The task is to find the strain along [010] under uniaxial stress at which the effective hole mass of YAl2In2N5 (Cm) reaches 1.38 mₑ, within 0.03 mₑ. This is determined by calculations with PBE in Quantum ESPRESSO 7.5. Settings other than -2, -1, 0 and +1 % cannot be run.

A first calculation at 0 % yields 1.56 mₑ. The value lies above the target. To fix the direction, a further run at +1 % is made. It gives 1.88 mₑ. A linear estimate from the last two points puts the target near -0.6 %. The run at -1 %, the closest available setting, gives 1.39 mₑ. The result is within the tolerance, so no further runs are needed. Total: three runs.